For Ni2Cu3 (C2/m), the strain along [100] under uniaxial stress is varied until the volume per atom comes to 10.837 Å³, within 0.009 Å³. The calculations use PBEsol in GPAW. The choice of setting is restricted to -3, -2, -1 and 0 %.

Run 1, at 0 %: 10.954 Å³. The current value is too high. Since stretching a crystal usually gives it more volume, the next run uses -1 %, which gives 10.904 Å³. From the last two runs, a linear estimate gives roughly -2.3 %. The closest setting that can be used is -2 %. It yields 10.856 Å³. Not yet far enough. The search continues to -3 %, where the result is 10.810 Å³. -3 % and -2 % are adjacent and their results straddle 10.837 Å³. Neither is close enough. -2 % gives the smaller deviation, with 10.856 Å³. On a straight line, 10.837 Å³ would be reached at about -2.4 %.